**Finding the biaxial strain in the (0001) plane that gives AlGaSbAs (P3m1) its wanted strain normal to the plane**

We ask at which biaxial strain in the (0001) plane the strain normal to the plane of AlGaSbAs (P3m1) reaches 0.6 %, within 0.1 %, and answer this with calculations using PBE in GPAW. We restrict the runs to -1.6, -0.8, +0.8 and +1.6 %, and no intermediate settings are computed.

The search starts at +1.6 %, where the result is -0.6 %. The current result is too low, and a crystal that is stretched in a plane usually gets thinner across it. The next run therefore uses +0.8 % and yields -0.3 %. Drawing a straight line through the two latest results puts the target near -1.60 %. At -1.6 %, the closest setting on offer, the result is 0.7 %. The value now falls within the tolerance, which ends the search after three runs.